## Looking through single layers for a given effective hole mass

The goal is an effective hole mass of 0.56 mₑ, with a tolerance of 0.10 mₑ, among 13 single layers. We work through them one by one with LDA calculations in VASP.

From earlier calculations, we already know the minimum direct gap of each candidate:

```
candidate  minimum direct gap (eV)
SnSe2                         1.06
Zr3TeSeS4                     1.03
TiPbBr6                       1.41
SnO2                          3.45
PtSnS4                        1.71
PtO2                          2.18
CuI                           2.08
ScSnSbTe4                     0.53
Ba2GeSnS4                     0.57
CdI2                          2.58
ZnCd3Cl8                      4.03
In4N3Cl3                      1.01
MoO3                          2.40
```

Earlier results for single layers show that those with a larger minimum direct gap mostly have a larger effective hole mass. That gives us a way to choose the next candidate.

First we calculate ZnCd3Cl8. The result is 0.97 mₑ.

The value is above the target, so we move to CdI2, with its smaller minimum direct gap of 2.58 eV. It gives 0.62 mₑ.

So this crystal is the match, and the search ends after two runs.